**Setting the density of GeSn (Imm2) by biaxial strain in the (001) plane**

The goal is the biaxial strain in the (001) plane at which GeSn (Imm2) has a density of 5.33 g/cm³, to within 0.01 g/cm³. Each run uses PBE in GPAW. Runs are possible only at -0.5, 0, +0.5 and +1 %.

The first setting tried is +1 %. It yields 5.27 g/cm³.

The result is too low, and stretching a crystal usually lowers its density. So 0 % is the next setting. It yields 5.33 g/cm³. The target is 5.33 g/cm³, and this result lies within the tolerance. We stop here.